Search among crystals that contain lutetium for a target minimum direct gap

To find which of 8 crystals that contain lutetium reaches a minimum direct gap of 4.61 eV within 0.20 eV, we ran PBEsol calculations in the unnamed code, one candidate at a time.

The table below lists the volume per atom of each candidate, taken from earlier calculations.

```
candidate  structure  volume per atom (Å³)
LuScB2O6         R-3                10.543
Lu2ScAlO6       C2/m                10.982
LiLuRhSb       F-43m                17.034
LuPO4       I4_1/amd                11.421
LuIn3C3     P6_3/mmc                15.655
LuAlO3          R-3c                 9.854
Lu3NbO7         Cmcm                12.308
KLuTe2          R-3m                33.161
```

The choice followed earlier results for crystals that contain lutetium, in which a larger volume per atom was mostly accompanied by a smaller minimum direct gap.

The first candidate was Lu2ScAlO6, and its minimum direct gap came out as 3.85 eV.

Since the result was too low, we chose LuAlO3, with a smaller volume per atom (9.854 Å³). Its result was 5.08 eV.

The value was above the target. We moved to a larger volume per atom and took LuScB2O6 (10.543 Å³), which gave 4.49 eV.

This was the crystal we were looking for, so the search ended after three runs.